For In2O3 (R-3c), we search for the biaxial strain in the (11-20) plane that gives a mean nearest-neighbour distance of 2.121 Å, within 0.001 Å, using r2SCAN as implemented in the unnamed code. We compute this quantity only at -1.5, -0.75, 0, +0.75 and +1.5 %.

The first run, at +1.5 %, gives 2.132 Å.

So far the value is too high. The known trend that stretching a crystal usually moves its atoms apart points toward +0.75 %, and the run there produces 2.131 Å.

This moves toward the target without reaching it. A further step to 0 % gives 2.130 Å.

Since the step points in the right direction but is too small, the next run is at -0.75 %. It yields 2.122 Å.

The result meets the tolerance, and no further runs are needed.

The table below lists all runs described above in the order in which we performed them.

| strain (%) | mean nearest-neighbour distance (Å) |
|---|---|
| 1.5 | 2.132 |
| 0.75 | 2.131 |
| 0 | 2.130 |
| -0.75 | 2.122 |